Matching a target substitution energy within hafnium-doped crystals

We screened 12 hafnium-doped crystals for a substitution energy of 1.417 eV, within 0.080 eV, by calculating one candidate at a time with LDA in VASP. The following table lists the candidates together with their change in volume per atom, taken from earlier calculations.

| candidate | crystal structure | defect | change in volume (%) |
|---|---|---|---|
| TiCr2 | cubic Laves | Hf-doped, cell of 24 atoms | 1.355 |
| GaInO3 | R3c | Hf-doped, cell of 40 atoms | 1.113 |
| YScN2 | P3m1 | Hf-doped, cell of 36 atoms | -1.272 |
| Sc2VN3 | P-3m1 | Hf-doped, cell of 24 atoms | 3.167 |
| TiTaCo6 | P4/mmm | Hf-doped, cell of 32 atoms | 0.518 |
| SrTiO3 | cubic perovskite | Hf-doped, cell of 40 atoms | 2.146 |
| ZrTi3Si4 | Pm | Hf-doped, cell of 32 atoms | -0.292 |
| Mg2TiGeO6 | R3 | Hf-doped, cell of 40 atoms | 1.407 |
| Y2Ni2SiTe | R3m | Hf-doped, cell of 24 atoms | -1.342 |
| NbAl3 | I4/mmm | Hf-doped, cell of 36 atoms | 0.858 |
| La3YAs4 | I4/mmm | Hf-doped, cell of 32 atoms | -1.360 |
| TaNbC2 | R-3m | Hf-doped, cell of 28 atoms | 0.625 |

For hafnium-doped crystals, earlier results indicated that the substitution energy was mostly lower when the change in volume per atom was larger. The choice of candidates followed this trend.

We began with Hf-doped Mg2TiGeO6, which gave -0.878 eV.

To raise the result, we selected Hf-doped YScN2, whose change in volume per atom of -1.272 % was smaller, and obtained -1.120 eV.

The calculation for Hf-doped YScN2 departed from the rule of thumb and moved the result away from the target, showing that more than the change in volume per atom mattered. We continued the search. To raise the result, we selected Hf-doped La3YAs4, whose change in volume per atom of -1.360 % was smaller, and obtained 1.398 eV.

This crystal was therefore identified as the one sought, and the search ended after three runs.